The question here concerns SiGe2 (C2/m): what biaxial strain in the (001) plane brings its volume per atom to 21.87 Å³, give or take 0.02 Å³? Calculations with Tersoff, carried out in LAMMPS, provide the answer. For this question we are restricted to runs at -0.5, 0, +0.5 and +1 %.

The first run, at 0 %, gives 21.71 Å³. The result up to this point is too low. It is known that stretching a crystal usually gives it more volume, so the setting has to be shifted accordingly, and with +1 % the calculation gives 22.01 Å³.

A linear estimate from the last two runs places the target at roughly +0.53 %, so the next run is at the nearest available setting, +0.5 %. It gives 21.86 Å³. This meets the target of 21.87 Å³ within the tolerance, and so the search is finished.